Question: which of 10 crystals that contain molybdenum reaches an effective hole mass of 2.06 mₑ, within 0.03 mₑ? I compute candidates one by one using rev-vdW-DF2 in VASP 6.6.1. Earlier calculations supply the following minimum direct gaps for the candidates.

| candidate | minimum direct gap (eV) |
|---|---|
| Mo2Se3S (Pmn2_1) | 1.17 |
| MoTeSe (P6_3mc) | 1.24 |
| WMo3Te4Se4 (Pm) | 0.91 |
| Mo2TeSeS2 (P3m1) | 1.20 |
| WMoTe2Se2 (Cm) | 0.97 |
| WMo2Se6 (Cm) | 1.42 |
| Mo4Te3Se5 (Pm) | 0.90 |
| Mo2SeS3 (P3m1) | 1.28 |
| Mo4Te5S3 (Cm) | 0.32 |
| WMoTeSe3 (C2/m) | 1.05 |

Earlier results for crystals that contain molybdenum show that those with a larger minimum direct gap mostly have a smaller effective hole mass. I use this to guide the choice. I start with WMoTeSe3, which gives 1.23 mₑ. Too low. I pick Mo4Te5S3, with a smaller minimum direct gap of 0.32 eV, and get 2.05 mₑ. This crystal meets the target, which ends the search after two runs.